## Finding the biaxial strain in the (001) plane that gives Si2GeSn (P-4m2) the volume per atom we want

We run the chgnet package with CHGNet 0.3.0 on Si2GeSn (P-4m2) and change the biaxial strain in the (001) plane until the volume per atom lands on 24.735 Å³, within 0.030 Å³. The settings we can actually compute are -2, -1, 0, +1 and +2 %, and that is the full list.

We begin with 0 %, which gives 24.834 Å³. Right now we are too high. Here the physics helps: stretching a crystal usually gives it more volume. That points us to −2 %, which gives 24.608 Å³. Fitting a straight line to the last two results, we land at roughly −0.9 %. The closest setting is −1 %, and there we get 24.721 Å³. This one lands close enough to 24.735 Å³, inside the tolerance, and the search ends.